**Tuning the mean nearest-neighbour distance of Si (P6_3/mmc) through the biaxial strain in the (11-20) plane**

Question: at which biaxial strain in the (11-20) plane does the mean nearest-neighbour distance of Si (P6_3/mmc) reach 2.3468 Å, within 0.0020 Å? Calculations with PBEsol in Quantum ESPRESSO 7.5 answer it. Settings are limited to -3.6, -2.4, -1.2 and 0 %.

A first run at -1.2 % yields 2.3286 Å. Stretching a crystal usually moves its atoms apart. With the current value too low, the next setting is 0 %, which yields 2.3471 Å. The target, 2.3468 Å, is reached within tolerance, so the search ends here after two runs. By interpolation between runs, the value 2.3468 Å falls at about -0.02 %.